Finding the biaxial strain in the (001) plane that gives Y2AlGa2InN6 (P1) a set density

Using PBE in the unnamed plane-wave code, we searched for the biaxial strain in the (001) plane giving a density of 5.397 g/cm³ for Y2AlGa2InN6 (P1), to within 0.007 g/cm³. The available runs covered -0.8, 0, +0.8 and +1.6 % and no other settings.

Starting at +1.6 %, we obtained 5.248 g/cm³.

So far the value had been too low. As stretching a crystal usually lowers its density, the search continued at +0.8 %, where the result was 5.296 g/cm³.

From a straight line through the last two points, the target lay at about -0.88 %. The run at -0.8 %, the nearest setting, gave 5.394 g/cm³.

The value was within the tolerance, which ended the search.

The runs described above are summarised below in chronological order.

```
strain (%)  density (g/cm³)
1.6                   5.248
0.8                   5.296
-0.8                  5.394
```